This search looks for the thickness of a film with (110) faces that gives SnO2 (rutile) a mean nearest-neighbour distance of 2.0163 Å, to within 0.0020 Å. Each run is a rigid-ion Morse calculation in LAMMPS 22 Jul 2025. Calculations are available only at 6.7, 10.1, 13.5 and 16.8 Å.

A first calculation at 10.1 Å yields 2.0051 Å. The value is too low. With only one run, the direction is unclear. A run at 13.5 Å gives 2.0098 Å. The value moved toward the target but did not reach it. So 16.8 Å is tried next. It gives 2.0172 Å. This is within the tolerance, and the search ended.